A crystal with the wanted minimum direct gap among crystals of space group Cm

I looked for a minimum direct gap of 1.551 eV, within 0.040 eV, among 13 crystals of space group Cm. Each candidate was calculated in turn, using r2SCAN+D3(BJ) in GPAW 26.7.0.

These are the formation energies from earlier calculations, one per candidate.

| candidate | formation energy (eV/atom) |
|---|---|
| GaIn3Se3S | -0.675 |
| Ga2In4TeSe5 | -0.605 |
| ZnCdBr2Cl2 | -1.281 |
| Sb4Te2Se3S | -0.233 |
| AlIn7Se8 | -0.685 |
| W4Se7S | -0.674 |
| AlIn7S8 | -0.802 |
| In5BiTe9 | -0.359 |
| In6Te2Se3S | -0.597 |
| W5Se4S6 | -0.855 |
| Sb4Te4SeS | -0.162 |
| Mo3TeSe5 | -0.679 |
| AlIn7Te8 | -0.448 |

For crystals of space group Cm, earlier results show a clear trend. A higher formation energy usually means a smaller minimum direct gap. So I picked candidates with that in mind.

The first run was for AlIn7Se8. It gave a minimum direct gap of 1.031 eV.

The value was too low, so the next candidate needed a lower formation energy. AlIn7S8 has -0.802 eV/atom. Its result was 1.466 eV.

Drawing a straight line through the last two points gives a formation energy of roughly -0.825 eV/atom. W5Se4S6, at -0.855 eV/atom, is the nearest one left. It gave 1.537 eV.

This one fits, so I stopped here.